We want to find which of 13 crystals of four elements has a maximum zone-centre phonon frequency without LO shift of 335.8 cm⁻¹, within 20.0 cm⁻¹. We calculate the maximum zone-centre phonon frequency without LO shift for one candidate at a time with SevenNet-l3i5 in SevenNet. The following table shows the mean nearest-neighbour distance of the candidates, which earlier calculations provide.

```
candidate    structure  mean nearest-neighbour distance (Å)
Ga2NiSe2S2          C2                               2.2925
Mn2Cu2AsP         P4mm                               2.3473
Lu2Zn4CoPb4       Pmm2                               2.8660
KScAg4O4         I-4m2                               2.1090
Ta3Nb3AlPt          R3                               2.6686
AlGa3In2N6        P3m1                               1.9813
Ca2ZrHfO6       P4/mmm                               2.2297
SnPbBi2O6       P4/mmm                               2.2377
CoNiIrW           Pmmm                               2.5706
Rb8NbGaO8         C2/m                               2.2908
Sr2NbPbO6       P4/mmm                               2.2403
La2ScRuO6       P4/mmm                               2.1672
LuGa2BiO6        P-3m1                               2.0192
```

Earlier results for crystals of four elements show that those with a larger mean nearest-neighbour distance mostly have a lower maximum zone-centre phonon frequency without LO shift. I use this to guide the choice.

Our first calculation treats KScAg4O4 and gives a maximum zone-centre phonon frequency without LO shift of 589.6 cm⁻¹.

With the result above the target, we turn to a larger mean nearest-neighbour distance. The candidate Mn2Cu2AsP has a mean nearest-neighbour distance of 2.3473 Å and gives 347.0 cm⁻¹.

The search stops here, after two runs, because this crystal meets the target closely enough.